I searched 11 crystals that contain ruthenium for a density of states near the Fermi level of 0.82 states/eV per atom within 0.03 states/eV per atom. The density of states near the Fermi level of each candidate was computed individually with LDA in VASP. The crystal structures were relaxed beforehand with a different method, PBEsol.

The mean atomic mass of each candidate is already known and is listed below.

| candidate | mean atomic mass (u) |
|---|---|
| Al3CoRhRu (Amm2) | 57 |
| TiAlNiRu (P4mm) | 59 |
| Al4NiRu (R-3m) | 45 |
| AlGaCu2Rh2Ru2 (P4mm) | 79 |
| FeRuBi2O6 (R3) | 67 |
| AlCoRu (Cmcm) | 62 |
| TiTaRu2 (Pmma) | 108 |
| CoRuSiGe (P2_1) | 65 |
| Al3Ru2 (I4/mmm) | 57 |
| AlGaNi2Cu2Ru2 (P4mm) | 68 |
| RuGe2 (fluorite) | 82 |

The choice was guided by earlier results for crystals that contain ruthenium, in which a higher mean atomic mass mostly came with a higher density of states near the Fermi level.

A first calculation for Al3Ru2 gave 0.26 states/eV per atom.

To bring the value up, I chose RuGe2, whose mean atomic mass is higher at 82 u. Its result was 0.80 states/eV per atom.

With this result inside the tolerance, this crystal is the one sought, found after two runs.